# Finding the strain along the line at right angles to a shortest lattice vector under uniaxial stress that gives InB2N3 (single layer) the right minimum direct gap

The question is which strain along the line at right angles to a shortest lattice vector under uniaxial stress gives InB2N3 (single layer) a minimum direct gap of 3.20 eV, within a tolerance of 0.01 eV. Each step is a calculation with LDA, carried out in Quantum ESPRESSO. Runs are available at 0, +0.75, +1.5 and +3 % and at no other settings.

Starting at +0.75 %, the calculation returns 3.30 eV. Too high, then. With just one result there is no telling which way to turn, so the search tries +3 % next and obtains 3.20 eV. That is within the tolerance, so the search ends there, after two runs.